### Finding a crystal with a target band gap among crystals that contain magnesium

Which of 8 crystals that contain magnesium has a band gap of 1.67 eV, within 0.07 eV? We answer this by calculating the band gap with revPBE in GPAW 26.7.0, one candidate after the other.

The table below lists the formation energy of every candidate, as known from earlier calculations.

| candidate | structure | formation energy (eV/atom) |
|---|---|---|
| MgAl2C2 | P-3m1 | -0.11 |
| MgSnTe2 | P4/mmm | -0.51 |
| MgZnO2 | P3m1 | -1.90 |
| NaLiMg2Pd2H6 | P-3m1 | -0.11 |
| MgZnO2 | R3m | -1.89 |
| MgFeCo2 | Heusler | 0.07 |
| Mg3Sn | Cu3Au type | -0.13 |
| MgSe | rock salt | -1.19 |

The search is guided by a trend seen in earlier results for crystals that contain magnesium. Those with a higher formation energy mostly have a smaller band gap.

The first candidate is NaLiMg2Pd2H6, and its band gap comes out as 0.00 eV.

The result is below the target. We move to a crystal with a lower formation energy, MgZnO2 (R3m) at -1.89 eV/atom, and obtain 1.65 eV.

This is the crystal the search was looking for.